Out of 10 crystals of space group I4/mmm, we look for one with a density of 11.928 g/cm³, within 0.300 g/cm³, and compute the density one candidate at a time with PBE in CP2K. The table gives the mean atomic mass of each candidate, which we know from the start:

```
candidate  mean atomic mass (u)
Nb2S5                        49
AgAu2Sb2                    149
NbSi2                        50
CdPb2F6                      71
Ge3Se2S                      68
Cd3Br4F2                     77
CaFe2As2                     60
LuPt2Si2                    124
Na2HgS2                      62
CaPd2Si2                     62
```

We lean on a trend from earlier results. In crystals of space group I4/mmm, the ones with a higher mean atomic mass mostly show a higher density, and that tells us where to look.

1. The first candidate is CaPd2Si2, which gives 5.751 g/cm³.
2. The result is below the target, so we go for a higher mean atomic mass. With LuPt2Si2, at 124 u, we get 12.099 g/cm³.

This crystal fits 11.928 g/cm³, and the search ends here after two runs.